For CsCl (CsCl type), find the biaxial strain in the (110) plane at which the density comes to 3.784 g/cm³ within 0.005 g/cm³. Each run is a calculation with PBE in SIESTA 5.4.2. Results can be obtained for -0.75, 0, +0.75 and +1.5 %, and for no other settings.

Starting at 0 %, the result is 3.848 g/cm³. So far the result is too high, and stretching a crystal usually lowers its density. This points to +0.75 % as the next setting. It gives 3.815 g/cm³. A straight line through the last two runs reaches the target at about +1.45 %. The nearest available setting is +1.5 %, which gives 3.783 g/cm³. Since this lies within the tolerance of the target value, no further runs are needed.